We search 13 crystals that contain yttrium for an effective electron mass of 0.87 mₑ, allowing 0.03 mₑ. One candidate at a time is calculated with rSCAN in VASP. All calculations start from structures that had been relaxed with PBEsol. The band gap of every candidate is already known from earlier calculations. The table lists these values.

```
candidate,structure,band gap (eV)
Rb2LuYMg8Sb8,C2/m,0.57
Y2Ga3N5,I4/mmm,0.85
YAlO3,R32,4.92
YSc4In2N7,Cm,1.26
LaYSc2O6,I-42m,3.75
YScAl2O6,Fm-3m,2.12
YNbO4,Cmmm,2.69
LaYAl2O6,Fm-3m,3.64
La5YO9,R3,4.32
LaYAl2O6,I-42m,4.21
LuYAl2O6,Fm-3m,3.53
YScAl2O6,R3,5.15
Y2In3N5,I4/mmm,0.94
```

Among crystals that contain yttrium, a larger band gap mostly goes with a larger effective electron mass, as earlier results show. The search uses this to pick candidates. The calculation for YScAl2O6 (Fm-3m), the first candidate, gives 0.71 mₑ. This is too low, so the next candidate has a larger band gap: YNbO4, at 2.69 eV. It gives 0.86 mₑ. This crystal is the one sought, and the search ends.